### Finding a crystal with a chosen band gap among crystals that contain oxygen

Out of 14 crystals that contain oxygen, the goal is one with a band gap of 1.4 eV, within 0.2 eV. Candidates are calculated one after another with r2SCAN-L in VASP.

For each candidate the mean atomic mass is already available:

| candidate | structure | mean atomic mass (u) |
|---|---|---|
| Si3SnO8 | Cmmm | 27.58 |
| CaCrO2 | P4/mmm | 31.02 |
| SrCuO2 | P4/mmm | 45.79 |
| Ti2SiGeO8 | I-4m2 | 27.04 |
| Ge3Se4O2 | P1 | 62.86 |
| RbAlC2O6 | R-3 | 23.25 |
| PNO | I2_12_12_1 | 20.33 |
| TiO2 | Fd-3m | 26.62 |
| SrLiO2 | P4/mmm | 31.64 |
| CaZnO2 | P-4m2 | 34.36 |
| SiO2 | P4_12_12 | 20.03 |
| HfSiO4 | I4_1/amd | 45.10 |
| CsAlC2O6 | R-3 | 27.99 |
| Ba2TiTaO6 | Fm-3m | 59.95 |

Earlier results for crystals that contain oxygen show that those with a higher mean atomic mass mostly have a smaller band gap. That is a useful guide when choosing the next candidate.

The calculation for PNO, the first candidate, gives 5.4 eV. The result is above the target, so I moved to a crystal with a higher mean atomic mass, namely SrCuO2 (45.79 u). That gives 0.0 eV. A linear estimate from the last two results suggests a mean atomic mass of about 39.19 u. Among those left, CaZnO2 is closest with 34.36 u. Its result is 1.4 eV. So this crystal is the one, found after three runs.